The pressure giving AlGa2BN4 (P3m1) a mean nearest-neighbour distance of 1.772 Å (within 0.001 Å) is sought. Each run uses MACE-MPA-0 in MACE. Runs are available only at 0, 2, 4, 6 and 8 GPa.

At 0 GPa: 1.788 Å. 4 GPa was chosen next because pressure usually brings the atoms closer together and the value so far is too high. It gives 1.777 Å.

A line through the last two results gives about 5.8 GPa. Nearest setting is 6 GPa, result 1.772 Å. The result is close enough to 1.772 Å. Search ends.

All runs described above, in the order they were made:

<table>
<tr><th>pressure (GPa)</th><th>mean nearest-neighbour distance (Å)</th></tr>
<tr><td>0</td><td>1.788</td></tr>
<tr><td>4</td><td>1.777</td></tr>
<tr><td>6</td><td>1.772</td></tr>
</table>